The target is a lattice parameter c of 12.606 Å for Zn3HgTe4 (Amm2), within 0.009 Å, and the setting to be found is the share of Te replaced by Sb. All runs use PET-OMat-S+D3(BJ) in UPET 0.3.1. Calculations can be run only at the following settings: 0, 6.25, 12.5 and 25 %.

A first run at 0 % gives 12.420 Å. The starting setting sat at the edge of what is available, and the value it produced is too low. That leaves only settings on one side. Running 6.25 % next gives 12.449 Å. That step was in the right direction but too short. We go further, to 12.5 %, which gives 12.497 Å. A straight line through the last two runs reaches the target at about 26.7 %. The nearest available setting is 25 %, which gives 12.603 Å. This is within the tolerance, so the search ends here after four runs.